### Search among point defects in crystals that contain silicon for a set maximum gap near the Fermi level

There are 11 point defects in crystals that contain silicon. We need one with a maximum gap near the Fermi level of 1.414 eV within 0.200 eV. Each candidate is run separately with PBE in VASP.

Earlier calculations give the change in volume per atom of each candidate:

```
candidate   crystal structure                                           defect  change in volume (%)
Si3N4                    P31c                        V-doped, cell of 28 atoms                  1.85
ZrSiC2                   P3m1                       Ga-doped, cell of 36 atoms                  1.05
CaSiSnO5                 C2/c                       Fe-doped, cell of 32 atoms                 −2.48
Si5Ge                    P2/m                       Al-doped, cell of 24 atoms                  1.18
BaAlSiH                  P3m1  25% P, +0.5% biaxial strain in the (0001) plane                 −0.57
Si5GeN8                  R-3m                       Ce-doped, cell of 56 atoms                  3.64
LiSi2N3                Cmc2_1                       Ga-doped, cell of 36 atoms                  1.92
Ge2SiN4                 I-42d                        O-doped, cell of 28 atoms                  1.81
Si13Ge                    R3m                                         2.56% Sb                  1.17
Si3Ge2SnN8                 C2                       Ga-doped, cell of 28 atoms                  2.30
SiO2                 P4_2/mnm                       Al-doped, cell of 24 atoms                  1.73
```

Earlier results on point defects in crystals that contain silicon are used here. In that group, the maximum gap near the Fermi level is mostly larger where the change in volume per atom is larger.

1. The first run is on O-doped Ge2SiN4. It gives 1.144 eV.
2. Below target. Next candidate: Ga-doped LiSi2N3, whose change in volume per atom is larger at 1.92 %. Result: 4.792 eV.
3. Too high, so we look for a smaller change in volume per atom. V-doped Si3N4 has 1.85 %. It gives 1.488 eV.

This crystal fits the target 1.414 eV. The search ends here, after three runs.